Reaching a wanted mean nearest-neighbour distance in HfTi3Si2Ge2 (Pm) by adjusting the pressure

For HfTi3Si2Ge2 (Pm), we look for the pressure that brings the mean nearest-neighbour distance to 2.5194 Å, allowing a deviation of 0.0020 Å, and we do so by running PBEsol calculations in Quantum ESPRESSO. The calculations, however, can be carried out only at 0, 1.5, 3, 4.5 and 6 GPa, so any answer has to come from among these settings.

Our first run is made at 0 GPa and returns 2.5345 Å. We know that pressure usually brings the atoms closer together. With the current value too high, this points us toward 3 GPa, and the run there gives 2.5181 Å. The result therefore lies close enough to the target of 2.5194 Å, and we stop after two runs. To reach exactly 2.5194 Å, interpolation between the runs indicates a setting of about 2.76 GPa.